Exercise: find the biaxial strain in the (0001) plane for which the density of Ga3InSbN3 (P3m1) equals 6.33 g/cm³ to within 0.01 g/cm³. We use rVV10, as implemented in VASP 6.6.1. Runs are possible only at the settings -2.4, -1.6, -0.8 and 0 %.

Step 1: run at 0 %. The value is 6.07 g/cm³. Physics helps here: stretching a crystal usually lowers its density. The current value is too low. So we move to -0.8 %. Its result is 6.16 g/cm³. We draw a straight line through the last two results. It meets the target near -2.31 %. We run at -2.4 %, the closest setting, and get 6.34 g/cm³. The result agrees with the target 6.33 g/cm³ within the tolerance. We stop after three runs.

The next table summarizes the runs described so far. They are listed in the order in which they were carried out.

```json
[
  {"strain (%)": 0, "density (g/cm³)": 6.07},
  {"strain (%)": -0.8, "density (g/cm³)": 6.16},
  {"strain (%)": -2.4, "density (g/cm³)": 6.34}
]
```